For TiO2 (P4_2/nmc), the pressure is varied until the volume per atom reaches 9.285 Å³ within 0.050 Å³, with each run calculated by PBE in SIESTA 5.4.2. At settings other than 0, 4, 8 and 16 GPa, no runs could be done.

The first run, at 0 GPa, gives 10.191 Å³. Up to this point the value was too high. It is known that pressure lowers the volume per atom, so the search moved to 4 GPa and obtained 9.884 Å³. A linear estimate from the last two runs puts the target at about 11.8 GPa, so the next run is at 8 GPa, the nearest setting available. It gives 9.641 Å³. From a straight line through the last two runs, the target should be reached near 13.9 GPa. The run at 16 GPa, the nearest available setting, gives 9.272 Å³. The result lies close enough to 9.285 Å³ to count as a match, and the search stopped here.